## Finding a target longitudinal speed of sound within crystals that contain nitrogen

I look among 10 crystals that contain nitrogen for one with a longitudinal speed of sound of 6.98 km/s within 0.10 km/s, calculating each candidate in turn with PET-OMat-S+D3(BJ) in UPET 0.3.1.

The table gives the known mean atomic mass of each candidate.

| candidate | structure | mean atomic mass (u) |
|---|---|---|
| YAlInN3 | P2_1 | 45 |
| ScAlGa2In2N6 | P1 | 44 |
| Al4P3N | Amm2 | 27 |
| Sc2AlGaN4 | P4/mmm | 30 |
| AlGaInN3 | Cm | 42 |
| Sc3Ga2InN6 | C2 | 39 |
| ScAl2GaIn2N6 | Cm | 40 |
| ScInN2 | P4/mmm | 47 |
| BN | zinc blende | 12 |
| AlGa2BN4 | P-42m | 29 |

In earlier results for crystals that contain nitrogen, the longitudinal speed of sound mostly falls as the mean atomic mass rises, so a higher mean atomic mass points to a lower longitudinal speed of sound. I picked candidates on that basis.

For ScAlGa2In2N6, the first candidate, I get 6.70 km/s.

Since the value is below the target, I choose AlGaInN3, whose mean atomic mass is lower at 42 u. Its result is 7.01 km/s.

It matches the target of 6.98 km/s, so the search ends with this crystal.